For HfSn4Se10 (P-3m1), we look for the biaxial strain in the (0001) plane at which the mean nearest-neighbour distance equals 2.704 Å within 0.001 Å. Each run uses SevenNet-l3i5+D3(BJ) in SevenNet. The calculations cover only the settings -1.5, -0.75, 0, +0.75 and +1.5 %.

The first run, at 0 %, gives 2.715 Å. So far the value is too high. Given that stretching a crystal usually moves its atoms apart, the search turns to -0.75 %, where the calculation yields 2.709 Å.

A straight line through the last two runs reaches the target at about -1.38 %. The nearest available setting is -1.5 %, and it gives 2.704 Å. Here the result reaches the target of 2.704 Å within the tolerance, and the search ends.